Here we want to know what strain along [010] under uniaxial stress brings the density of NbMoAs4 (Cm) to 7.59 g/cm³, within a tolerance of 0.01 g/cm³. Each step is a calculation with r2SCAN using VASP 6.6.1. In this tutorial, the only settings we can run are -1.2, 0, +1.2 and +2.4 %.

As a first run, we take 0 %. This gives 7.68 g/cm³.

So far the value is too high. Since stretching a crystal usually lowers its density, the next setting should lie on the side this points to, so we try +2.4 %. It gives 7.59 g/cm³. That is within the tolerance of the target, so the search is finished.